For SnO (Pmn2_1), we look for the pressure at which the lattice parameter a equals 3.3954 Å within a tolerance of 0.0020 Å. The answer is found by running rVV10 calculations in Quantum ESPRESSO at several settings. Calculations in this data set can be run only at 0, 1, 2 and 3 GPa, and no intermediate settings are available.

At 0 GPa, the starting point, the calculation yields 3.4075 Å.

The value so far was too high, and since pressure usually shortens the lattice parameters, the search moved to 2 GPa, which gave 3.3859 Å.

According to a linear estimate based on the last two runs, the target is reached at about 1.1 GPa. The nearest available setting is 1 GPa, where the result is 3.3967 Å.

This meets the target of 3.3954 Å within the tolerance, and the search stopped after three runs in total.